Using PBEsol in VASP, I vary the biaxial strain in the (001) plane until the density of WMoSi3Ge (Pm) is 8.89 g/cm³ to within 0.03 g/cm³. Runs are possible at -2, -1, 0, +1 and +2 % and at no other setting.

The first run, at 0 %, gives 8.81 g/cm³. Result is too low. From physics, stretching a crystal usually lowers its density. Next I ran -2 %, and it gave 9.09 g/cm³. A straight line through the last two runs reaches the target at about -0.6 %. The nearest setting available is -1 %, which gives 8.95 g/cm³. No setting hits the target. -1 % and 0 % are neighbours, and 8.89 g/cm³ lies between their results, but neither is within tolerance. The closest is -1 % with 8.95 g/cm³. A straight line between the two reaches 8.89 g/cm³ at about -0.6 %.

All runs from this entry, in the order I carried them out, are in the table below.

| strain (%) | density (g/cm³) |
|---|---|
| 0 | 8.81 |
| -2 | 9.09 |
| -1 | 8.95 |